Identification of a crystal with a target volume per atom among crystals that contain ruthenium

Among 14 crystals that contain ruthenium, the one with a volume per atom of 14.8 Å³, within 0.5 Å³, was sought. The volume per atom was calculated for one candidate at a time at the PBE level with the unnamed code. The mean atomic mass of each candidate, which is already known, is listed in the following table.

| candidate | mean atomic mass (u) |
|---|---|
| Ru2Sn (P6/mmm) | 107 |
| RuC5 (P6/mmm) | 27 |
| Ru3P (Cu3Au type) | 84 |
| RuSi (WC type) | 65 |
| Ru3As (Cu3Au type) | 95 |
| NaRuS3 (P4mm) | 44 |
| NiRu (P4/mmm) | 80 |
| AlRu4 (P2_1/m) | 86 |
| CoRu3 (Cu3Au type) | 91 |
| RuB2N3 (P3m1) | 27 |
| AlRuN (P3m1) | 47 |
| Ru3Mo2 (R-3m) | 99 |
| In4Ru (P4/mmm) | 112 |
| TaRu5 (P4/mmm) | 114 |

Earlier results for crystals that contain ruthenium show that those with a higher mean atomic mass mostly have a larger volume per atom. This trend was used to guide the choice of candidates.

For AlRuN, the first candidate, the volume per atom was calculated as 12.1 Å³.

The result lay below the target. Accordingly, a candidate with a higher mean atomic mass was selected, namely RuSi (65 u), which gave 13.5 Å³.

As the value was too low, NiRu was taken next because of its higher mean atomic mass of 80 u. A value of 12.4 Å³ was obtained.

The result for NiRu moved away from the target, contrary to the rule of thumb, which indicates that the mean atomic mass is not the only factor. The search was nevertheless continued. A crystal with a higher mean atomic mass was required, since the result was too low. For CoRu3, with 91 u, the calculation yielded 13.0 Å³.

A crystal with a higher mean atomic mass was required, since the result was too low. For Ru3As, with 95 u, the calculation yielded 14.2 Å³.

Since the value fell short of the target, Ru3Mo2, with a higher mean atomic mass of 99 u, was calculated next, yielding 14.8 Å³.

With this value, the crystal sought was found, and no further candidates were examined.